Among 13 crystals that contain arsenic, we look for one with a transverse speed of sound of 2.471 km/s, to within 0.050 km/s. Each candidate is calculated in turn, with PET-OMAD-S in UPET 0.3.1. From earlier calculations we already know the volume per atom of each candidate:

| candidate | structure | volume per atom (Å³) |
|---|---|---|
| BaZnAsF | P4/nmm | 20.840 |
| AlGaSbAs | Pm | 25.776 |
| B3SbAsP | Imm2 | 14.157 |
| OsAs2 | Pnnm | 16.887 |
| In4SbAs3 | P-43m | 29.794 |
| Ga5Sb2As2P | R3m | 24.393 |
| Hg2BiSbAs2 | Pm | 26.693 |
| GaIn3As4 | P-4m2 | 26.833 |
| Al2GaIn2SbAs4 | Cm | 26.063 |
| Zn2SnPbSb2As2 | Ama2 | 28.469 |
| Zn4SiPb3As8 | C2 | 24.983 |
| Ga4SbAs2P | Cm | 23.353 |
| AlIn3As4 | P-43m | 26.803 |

Earlier results for crystals that contain arsenic show that those with a larger volume per atom mostly have a lower transverse speed of sound. We use this to guide the choice. Starting with B3SbAsP, we get 4.338 km/s. Above the target, so we choose Zn4SiPb3As8, whose volume per atom of 24.983 Å³ is larger, and obtain 1.945 km/s. Drawing a straight line through the two latest results, we expect the target near a volume per atom of 22.603 Å³. We take Ga4SbAs2P (23.353 Å³) and get 2.633 km/s. A linear estimate from the last two results points to a volume per atom of roughly 23.737 Å³. The closest remaining candidate is Ga5Sb2As2P, at 24.393 Å³, which gives 2.505 km/s. This is the crystal we were looking for, found after four runs.